The target is a density of 9.272 g/cm³ for Cu2AgSn (Amm2), with a tolerance of 0.010 g/cm³. Runs with PET-MAD-S 1.6 in UPET are made at different values of the biaxial strain in the (100) plane until it is met. Calculations are available only at -1.5, -0.75, 0, +0.75 and +1.5 %.

The first setting tried is 0 %. It gives 9.313 g/cm³.
The value so far is too high. It is known that stretching a crystal usually lowers its density. The next run therefore uses +1.5 %, which gives 9.180 g/cm³.
Fitting a straight line through the last two runs suggests about +0.46 %. At +0.75 %, the nearest available setting, the value is 9.248 g/cm³.
The neighbouring settings 0 % and +0.75 % bracket the target of 9.272 g/cm³. Neither result lies within the tolerance. The closer of the two is +0.75 %, with 9.248 g/cm³. A straight line between the two results reaches the target at about +0.47 %.

Table 1 gathers the runs described in this section. Each row corresponds to one run, in the order performed.

```json
[
  {"strain (%)": 0, "density (g/cm³)": 9.313},
  {"strain (%)": 1.5, "density (g/cm³)": 9.180},
  {"strain (%)": 0.75, "density (g/cm³)": 9.248}
]
```